# Search among crystals that contain tantalum for a target formation energy

This search runs through 11 crystals that contain tantalum one at a time, calculating the formation energy with SevenNet-0 in SevenNet, until one gives −0.74 eV/atom within 0.10 eV/atom.

From earlier calculations, the mean nearest-neighbour distance is known for each candidate. The values are:

| candidate | structure | mean nearest-neighbour distance (Å) |
|---|---|---|
| KLiTa2O6 | Pmm2 | 2.04 |
| TaWCN | Pmm2 | 2.21 |
| TaAlO4 | I4_1md | 1.92 |
| Ta2VN3 | P-6 | 2.06 |
| TaNb2VN4 | P4/mmm | 2.15 |
| Ta8Nb2Ge5 | C2/m | 2.70 |
| Ca2TaBiO6 | P4/mmm | 2.21 |
| Na2TaNbSe6 | R3 | 2.55 |
| TaVN2 | Amm2 | 2.11 |
| YScTaNbO8 | C2 | 1.97 |
| TaInSe2 | P-6m2 | 2.71 |

Earlier results for crystals that contain tantalum show that those with a larger mean nearest-neighbour distance mostly have a higher formation energy. This guides the choice of candidates.

For Ca2TaBiO6, the first candidate, the formation energy is −2.19 eV/atom. Since the value is below the target, the search moves to a larger mean nearest-neighbour distance. Na2TaNbSe6, at 2.55 Å, yields −0.73 eV/atom. With this result inside the tolerance, the crystal is identified and the search is complete after two runs.